We want the biaxial strain in the (0001) plane that brings the volume per atom of NaCoO2 (R-3m) to 9.49 Å³, allowing 0.01 Å³ either way. Calculations with r2SCAN in GPAW settle this. Calculations are only available at the following settings: -0.5, 0, +0.5 and +1 %.

At 0 %, the first run gives 9.36 Å³. With the value too low at this point, the physics helps: stretching a crystal usually gives it more volume. Following that, the next setting is +1 %, which gave 9.49 Å³. That is inside the tolerance for a target of 9.49 Å³, so we stop after two runs.